Target: density of states near the Fermi level of 1.470 states/eV per atom for Ni3Pt2 (C2/m), within 0.002 states/eV per atom. Setting to vary: share of Ni replaced by Pd. Calculations with PBEsol in FLEUR. We can compute at 0, 33.3, 66.7 and 100 % and at no other settings.

Initial setting 33.3 %. Got 1.474 states/eV per atom. Over the target. A second setting is needed, 0 %. Result is 1.469 states/eV per atom.

Close enough to 1.470 states/eV per atom. Search done after two runs. For exactly 1.470 states/eV per atom, interpolation gives about 6.7 %.